**How to set the biaxial strain in its plane so that SbI3 (single layer) reaches a chosen ionisation energy**

The question is at which biaxial strain in its plane the ionisation energy of SbI3 (single layer) reaches 6.158 eV, within 0.008 eV. I answered it with PBEsol calculations in GPAW. The settings available are -1.6, -0.8, 0, +0.8 and +1.6 %. No other values can be run.

A first calculation at -1.6 % comes out at 6.017 eV. Since the opening run sat at an extreme of the available settings and fell short, there is only one direction left to go. The next choice is therefore 0 %, which gives 6.098 eV.

Moving on in the same direction, to +1.6 %, gives 6.177 eV. With the target bracketed by 0 % and +1.6 %, the next step is +0.8 %, which gives 6.137 eV. This is a case where the available settings are simply too coarse. The results for the neighbours +0.8 % and +1.6 % bracket 6.158 eV, but neither is within tolerance. The nearest is +1.6 %, at 6.177 eV. A straight-line interpolation between the two suggests about +1.22 %.